Candidates are 14 antimony-doped crystals. Want substitution energy at 6.167 eV, within 0.200 eV. PBEsol in the unnamed code, one at a time. Below is the distance to the site's neighbours for every candidate, taken from earlier calculations.

| candidate | crystal structure | defect | mean distance to neighbours (Å) |
|---|---|---|---|
| Re3MoTe4S4 | R3m | Sb-doped, cell of 48 atoms | 2.633 |
| ZrO2 | P2_1/c | Sb-doped, cell of 48 atoms | 2.199 |
| TaCu3Se4 | P-43m | Sb-doped, cell of 32 atoms | 2.602 |
| Pd5SnP | P4/mmm | Sb-doped, cell of 28 atoms | 2.835 |
| NbBr2O | – | Sb-doped, sheet, cell of 32 atoms | 2.148 |
| Ge15Sn | P3m1 | Sb-doped, cell of 48 atoms | 2.655 |
| Mg2Zn3S5 | R3m | Sb-doped, cell of 40 atoms | 2.689 |
| Ti3Co3SiGe2 | P-6 | Sb-doped, cell of 27 atoms | 2.645 |
| MgCd2Hg2Te5 | I-4m2 | Sb-doped, cell of 30 atoms | 2.726 |
| PtTeSe | Cm | Sb-doped, cell of 27 atoms | 2.665 |
| Mg2Si2AsP3 | C2 | Sb-doped, cell of 32 atoms | 2.638 |
| TaWN2 | Pmm2 | Sb-doped, cell of 32 atoms | 2.383 |
| Nb4As3P | Cm | Sb-doped, cell of 48 atoms | 2.683 |
| Cd3Hg3Te4Se2 | Cm | Sb-doped, cell of 24 atoms | 2.736 |

Among antimony-doped crystals, earlier results link a larger distance to the site's neighbours to a lower substitution energy in most cases. The choice follows this. First calculation, Sb-doped Nb4As3P: 2.313 eV. This is below the target, so a crystal with a smaller distance to the site's neighbours is next: Sb-doped TaWN2, with 2.383 Å. It gives 5.257 eV. Too low a result points to a smaller distance to the site's neighbours, and Sb-doped ZrO2, at 2.199 Å, is calculated next, yielding 7.435 eV. Result: none. Wanted a crystal with a distance to the site's neighbours between 2.199 Å and 2.383 Å. This follows from the results so far and the rule that guided the search. No remaining candidate has a value there. Sb-doped TaWN2 was nearest, at 5.257 eV.